For CdSe (wurtzite), the goal is a minimum direct gap of 1.120 eV within 0.020 eV, and PBEsol calculations in GPAW 26.7.0 are used to find the thickness of a film with (10-10) faces that achieves it. Only the settings 7.4, 11.2, 14.9 and 18.6 Å were available for the calculations, and any answer must be drawn from them.

A first calculation at 7.4 Å gives 1.310 eV.

With the first run at a limit of the range and its value too high, the search could move in one direction only. It turned next to 11.2 Å, and the result was 1.128 eV. That is close enough to the target of 1.120 eV, and the search is complete after two runs.